**The density of states near the Fermi level of crystals of space group P4/mmm that contain iodine: a screening study**

Calculations with PBE in CP2K are made one candidate at a time to find which of 12 crystals of space group P4/mmm that contain iodine has a density of states near the Fermi level of 0.087 states/eV per atom, within 0.020 states/eV per atom. For each candidate, the mean nearest-neighbour distance from previous calculations is given in the table below.

```
candidate  mean nearest-neighbour distance (Å)
Cs2InAuI6                                 3.22
Ti2InS4I                                  2.49
Cs2AlAgI6                                 3.11
YTi2S4I                                   2.48
Cs2LiGaI6                                 3.13
LaTi2S4I                                  2.50
Rb2InAuI6                                 3.19
Cs2AlCuI6                                 3.09
Ba2SbI                                    3.52
LuTi2S4I                                  2.47
Cd2SbI                                    3.11
Cs2AlAuI6                                 3.11
```

As a guide, earlier data on crystals of space group P4/mmm that contain iodine show that the density of states near the Fermi level is mostly lower for those whose mean nearest-neighbour distance is larger.

The search starts with Cd2SbI, which gives 0.332 states/eV per atom. The value lies above the target, so Ba2SbI, whose mean nearest-neighbour distance is larger at 3.52 Å, is calculated next. It gives 0.099 states/eV per atom. The result agrees with the target of 0.087 states/eV per atom within the tolerance. The search ends with this crystal.